# The strain along [1-100] under uniaxial stress at which ZnSiN2 (R-3m) reaches a set bulk modulus

Runs with PBEsol in Quantum ESPRESSO 7.5 are used to find the strain along [1-100] under uniaxial stress at which ZnSiN2 (R-3m) reaches a bulk modulus of 230.9 GPa. A deviation of up to 2.0 GPa is accepted. Calculations are available only at -3, -1.5, 0, +1.5 and +3 %.

The starting point is −3 %. There the value is 266.9 GPa. The first run used an extreme setting. Its value was too high. Only settings on one side remain. The next run uses 0 %. It gives 252.7 GPa.

A linear estimate from the last two runs puts the target near +4.6 %. The closest setting that can be used is +3 %. The run there gives 231.7 GPa. The target of 230.9 GPa is reached within the tolerance. The search ends after three runs.